**Search over pressure for a chosen density of CuAg2Sn (Pmn2_1)**

This search sought the pressure giving CuAg2Sn (Pmn2_1) a density of 10.2 g/cm³, within 0.1 g/cm³. All runs used SevenNet-0 with SevenNet. Runs were possible only at 0, 5, 10, 15 and 20 GPa.

Run 1 was made at 0 GPa and gave 9.3 g/cm³.

The value so far was too low. Since pressure raises the density, the next run used 10 GPa, which gave 10.1 g/cm³.

This was within the tolerance, and the search for 10.2 g/cm³ ended after two runs.